We want the pressure at which Sn3Se4S2 (R3) has a band gap of 0.46 eV, within 0.01 eV. The calculations for this are done with PBE+D3(BJ) in VASP. One practical point before we go on: calculations can be done only at 0, 0.5, 1, 1.5 and 2 GPa.

We start at 0 GPa and get 0.60 eV.

Here is what we know so far: the first run used the end of the range, and its value is too high. The remaining settings all lie on one side of it. Trying 1 GPa next, we get 0.46 eV.

This result is within the tolerance, and we are done after two runs.